## The pressure at which VPt (Pmma) reaches a given mean nearest-neighbour distance

The task here is to find the pressure at which the mean nearest-neighbour distance of VPt (Pmma) comes to 2.6589 Å, within 0.0010 Å. We answer it by calculation with r2SCAN in VASP 6.6.1. Calculations are available only at the following settings: 0, 2.5, 5 and 10 GPa.

Starting at 0 GPa, we find 2.6661 Å. It helps here to recall that pressure usually brings the atoms closer together. The value obtained so far is too high, so the next run uses 2.5 GPa, on the side this indicates, and yields 2.6583 Å. This lies within the tolerance of the target, so the search ends after two runs. For completeness, interpolation between the runs gives about 2.31 GPa for exactly 2.6589 Å.